The task is to find which of 10 crystals that contain silicon has a volume per atom of 27.6 Å³, within 0.7 Å³. For this, the volume per atom of one candidate after another is calculated with MACE-MPA-0+D3(BJ), using MACE. Before the search is started, the mean atomic mass is known for every candidate, as shown below.

```
candidate          mean atomic mass (u)
ZrSi4GeN8 (Pm)                       28
TiSiO4 (F-43m)                       23
MgSiN2 (I-42d)                       20
TiSi2O6 (C2)                         22
Sc2SiSnO7 (Cm)                       32
Hf2SiGeO8 (R3m)                      49
Si7Sn9 (Cm)                          79
Ca3SiS (Imma)                        36
ZrSiO4 (I4_1/amd)                    31
ZnSiN2 (P3m1)                        30
```

The choice of candidates can be guided by earlier results for crystals that contain silicon. In those, the volume per atom was mostly larger when the mean atomic mass was higher.

First, ZrSi4GeN8 is calculated, and a value of 11.8 Å³ is found.

The value is too low. The next candidate is therefore Si7Sn9, whose mean atomic mass of 79 u is higher, and 27.4 Å³ is found for it.

The target, 27.6 Å³, is met within the tolerance, so the search ends with this crystal after two runs.